Using r2SCAN+rVV10 in VASP, we look for the biaxial strain in the (0001) plane that brings the band gap of PbS (P6_3mc) to 0.49 eV, within 0.02 eV. Here the calculation accepts only a few settings, namely -2, -1, 0, +1 and +2 %.

We start with 0 % and obtain 0.59 eV. That is too high, and one run does not show which way to go, so we try +1 %. It gives 0.52 eV. The last step goes the right way but not far enough, so we move on to +2 %. It gives 0.48 eV. That value lies close enough to the target, 0.49 eV, and we stop after three runs. Exactly 0.49 eV corresponds, by interpolation between the runs, to about +1.75 %.